Searching among crystals that contain titanium for a given bulk modulus

I wanted to find out which of 11 crystals that contain titanium had a bulk modulus of 181.83 GPa, within 6.00 GPa. The candidates were calculated one at a time with PET-OMAD-S in UPET. The following table gives the volume per atom of the candidates, which had been calculated earlier.

| candidate | volume per atom (Å³) |
|---|---|
| Ti3VSi8 (Pmm2) | 13.6 |
| TiNbAl6 (Cmmm) | 15.6 |
| TiTaN (P31m) | 12.5 |
| CdTiO3 (R-3) | 11.7 |
| Ti3MoSi2Ge2 (Pmm2) | 14.9 |
| ZrTi6N7 (C2/m) | 9.7 |
| ZrTi3Ni4Sn4 (P-43m) | 17.3 |
| ZrTi2N3 (Immm) | 10.2 |
| Ba2TiMoO6 (P4/mmm) | 12.8 |
| NaTiS2 (R-3m) | 17.5 |
| TiMoSi2Ge2 (C2) | 14.3 |

For crystals that contain titanium, earlier results had shown that a larger volume per atom mostly went with a lower bulk modulus. The next candidate was chosen with this in mind.

For the first candidate, ZrTi6N7, the bulk modulus was 259.21 GPa. Because the result was too high, the search turned to a larger volume per atom. Ba2TiMoO6, with a volume per atom of 12.8 Å³, gave 180.06 GPa. This was the crystal that was being looked for, so the search ended.